## Choice of biaxial strain in the (0001) plane for a set density of LiTaO3 (R3c)

Which biaxial strain in the (0001) plane gives LiTaO3 (R3c) a density of 7.093 g/cm³? The tolerance is 0.020 g/cm³. Runs with PBE in VASP settle this. Each run must use one of the settings 0, +1.2, +2.4 and +3.6 %.

The first run, at 0 %, gives 7.226 g/cm³. It is known that stretching a crystal usually lowers its density. The value reached so far is too high. The next run therefore uses +2.4 %. Its result is 6.982 g/cm³.

A straight line through the last two runs reaches the target at about +1.3 %. The nearest available setting is +1.2 %. It gives 7.104 g/cm³. This lies within the tolerance, and the search ends.